A search was made for the pressure that brought the mean nearest-neighbour distance of NiPtSi (P6_3/mmc) to 2.4161 Å, within 0.0020 Å, using calculations with PBEsol in Quantum ESPRESSO 7.5. Runs were possible only at the following settings: 0, 2.5, 5, 7.5 and 10 GPa.

The first run, at 0 GPa, gave 2.4193 Å. The current value was too high, and because pressure usually brings the atoms closer together, the search turned to the side this implied. At 2.5 GPa the result was 2.4117 Å. Between the neighbouring settings 0 GPa and 2.5 GPa the value passed the target of 2.4161 Å, yet both results remained outside the tolerance. Setting 0 GPa gave the closest value, 2.4193 Å, and a straight line through the two results reached the target near 1.1 GPa.